### Minimum direct gap among crystals of space group Pmm2

Among 8 crystals of space group Pmm2, one with a minimum direct gap of 0.69 eV, within 0.10 eV, was sought. Candidates were calculated one after another with PBE, using GPAW.

The formation energy of each candidate, known from earlier calculations, was as follows.

```
candidate	formation energy (eV/atom)
Ge4Te2SeS	-0.13
Zn3CdTe3S	-0.50
BaZr2PbO6	-2.88
Sr2HfTiO6	-3.19
BaSrZr2O6	-3.28
CaZr2PbO6	-2.84
SrZr2PbO6	-2.88
SrZrTiPbO6	-2.79
```

The search was guided by a trend seen earlier for crystals of space group Pmm2: where the formation energy was higher, the minimum direct gap was mostly smaller.

1. First, Ge4Te2SeS was taken, giving a minimum direct gap of 0.23 eV.
2. The value lay below the target, so Zn3CdTe3S, with a lower formation energy (-0.50 eV/atom), followed. It gave 0.56 eV.
3. A candidate with a lower formation energy was needed because the result was too low. SrZrTiPbO6, with -2.79 eV/atom, gave 2.80 eV.

The search stopped at this point. Its guiding rule, applied to the results obtained so far, pointed to a formation energy between -2.79 eV/atom and -0.50 eV/atom. No untried candidate had a formation energy in that interval. The nearest value found was 0.56 eV, for Zn3CdTe3S.